**Screening crystals that contain indium for a target minimum optical phonon frequency**

Goal: find a crystal among 13 crystals that contain indium with a minimum optical phonon frequency of 105 cm⁻¹ ± 4 cm⁻¹. Each candidate gets its own PBEsol run in the unnamed code. The table lists the bulk modulus of each candidate, known from previous calculations.

```
candidate    structure  bulk modulus (GPa)
In2CoCu        Heusler               127.2
Sc5InN6           C2/m               206.9
In5Ag           P4/mmm                50.0
MnInGe          P4/nmm                92.1
Al2GaIn2Sb5        R3m                48.0
In4AsP3           P3m1                63.7
AlInSbN           P3m1                71.3
Al3Ga2InP6        P3m1                81.9
TiIn3O6             R3               152.4
InCuPd2          P-6m2               138.2
In2Ir           I4/mcm               115.6
Al3GaInAs5         R3m                67.6
Ga2InN3          I-4m2               167.7
```

Earlier results for crystals that contain indium show that those with a higher bulk modulus mostly have a higher minimum optical phonon frequency as well. That guides which candidate to try.

Starting with In4AsP3, the calculated minimum optical phonon frequency is 38 cm⁻¹.

Too low. Going to a higher bulk modulus, I picked TiIn3O6 (152.4 GPa), which gives 108 cm⁻¹.

So this crystal is the one, and no further candidates need checking.